Picking a candidate from crystals of space group R3 with a given Young's modulus

We have 15 crystals of space group R3 and want the one whose Young's modulus is 163.56 GPa, give or take 5.00 GPa. Each candidate is calculated separately with r2SCAN in the unnamed plane-wave code. Previous calculations have already provided the mean nearest-neighbour distance of all candidates, as shown here:

| candidate | mean nearest-neighbour distance (Å) |
|---|---|
| Y3AlO6 | 2.034 |
| Ga3InO6 | 1.950 |
| Lu2MgHfO6 | 2.081 |
| Sc3InO6 | 2.071 |
| LuAl3O6 | 1.897 |
| Si11Ge | 2.355 |
| ScGa5N6 | 1.957 |
| ScGa3O6 | 1.940 |
| Si13Ge | 2.358 |
| Hg6Se5S | 2.625 |
| HfTiNi2O6 | 1.964 |
| Li2TaNbO6 | 1.924 |
| MgZnSn2O6 | 2.033 |
| AlGa5N6 | 1.921 |
| Ru4Si3Ge | 2.395 |

Earlier results for crystals of space group R3 show that those with a larger mean nearest-neighbour distance mostly have a lower Young's modulus. That is a useful guide when choosing the next candidate. The calculation for Hg6Se5S, the first candidate, gives 36.65 GPa. To bring the value up, the next candidate needs a smaller mean nearest-neighbour distance. That is Lu2MgHfO6, with 2.081 Å, which gives 197.80 GPa. We are above the target, so I chose Si11Ge, which has a larger mean nearest-neighbour distance (2.355 Å). The calculation gives 162.93 GPa. So this crystal is the one, found after three runs.